Finding a crystal with a chosen effective hole mass among crystals of three elements

Which of these 12 crystals of three elements has an effective hole mass of 1.8 mₑ, to within 0.1 mₑ? To find out, we calculate the effective hole mass for one candidate at a time, using PW91 in VASP. These calculations did not relax the structures themselves. The structures had already been relaxed with PBE. Here are the candidates together with their band gaps, taken from earlier calculations.

```
candidate,structure,band gap (eV)
CdHg5S6,C2,1.266
Si4SnC5,R3m,1.077
NaBiTe2,P3m1,1.013
Cd2P2O7,C2/m,2.906
Cd2Sb2O7,C2/m,0.835
Al3InO6,Cm,3.093
YTaO4,P2_1,3.138
Ag3SbS3,R3c,0.949
HfSiO4,P2_1/c,3.058
AlCuS2,I-42d,1.651
CaSnO2,R3m,1.838
HfSiO4,Cmmm,1.773
```

When we choose among the candidates, a pattern from earlier results helps. In crystals of three elements, those with a larger band gap mostly also have a larger effective hole mass.

Our first choice is Al3InO6, and the calculation gives 2.9 mₑ. Since the value exceeds the target, the next candidate should have a smaller band gap. The calculation for HfSiO4 (Cmmm), whose band gap is 1.773 eV, gives 1.7 mₑ. We can stop here: this crystal meets the target of 1.8 mₑ.